**Searching crystals that contain tin for a target elastic constant C44**

Among 11 crystals that contain tin, we look for one with an elastic constant C44 of 106.30 GPa ± 4.00 GPa. Candidates are calculated one by one with r2SCAN+D3(BJ) in VASP.

Known volumes per atom from earlier calculations, one per candidate:

| candidate | volume per atom (Å³) |
|---|---|
| MgSnAs2 (I-42d) | 27.2 |
| BaSnO3 (cubic perovskite) | 14.1 |
| SnSe2 (R-3m) | 26.3 |
| SnI4 (P-43m) | 46.6 |
| SnCl4 (P-43m) | 30.0 |
| Si2SnC (I-42d) | 16.8 |
| SnBr4 (P-43m) | 36.4 |
| SnC (zinc blende) | 16.0 |
| SnAs (rock salt) | 23.3 |
| HfSnS4 (P3m1) | 22.7 |
| SnSb (rock salt) | 28.3 |

The choice follows a trend from earlier results for crystals that contain tin: where the volume per atom is larger, the elastic constant C44 is mostly lower.

We begin with SnSb. Its elastic constant C44 comes out as 19.74 GPa. The last result is below the target, so BaSnO3 follows, whose volume per atom of 14.1 Å³ is smaller. It yields 106.15 GPa. This crystal is the one that was looked for, so the search ends after two runs.